We look for the biaxial strain in the (10-10) plane that brings the strain normal to the plane of Al3Ga3SbAs5 (P3m1) to -1.39 % (tolerance 0.30 %), using GFN1-xTB in tblite. Runs are possible only at -3, -1.5, +1.5 and +3 %.

A run at -1.5 % opens the search with 1.34 %. With the value too high, the search turns to +3 %, because a crystal that is stretched in a plane usually gets thinner across it. The run gives -2.37 %. The linear estimate from the last two runs is about +1.8 %. We run at +1.5 %, the closest available setting, and get -1.25 %. The result is close enough to the target of -1.39 %. The search stops here.